**Search over biaxial strain in the (0001) plane for a target density of CaCN2 (R-3m)**

Calculations with r2SCAN in GPAW are used to find the biaxial strain in the (0001) plane at which the density of CaCN2 (R-3m) comes to 2.305 g/cm³, within 0.006 g/cm³. Only the settings -0.8, 0, +0.8 and +1.6 % are available for the runs.

A first run was made at -0.8 %, giving 2.321 g/cm³. The value obtained so far is too high. Since stretching a crystal usually lowers its density, the next run is made with +0.8 %, which gives 2.267 g/cm³.

Drawing a straight line through the last two results gives about -0.33 % for the target. At 0 %, the nearest setting available, 2.293 g/cm³ was found. No available setting meets the tolerance. The results for the neighbouring settings -0.8 % and 0 % enclose the target of 2.305 g/cm³, and the closer of the two is obtained with 0 %, at 2.293 g/cm³. Linear interpolation between them places the target at about -0.34 %.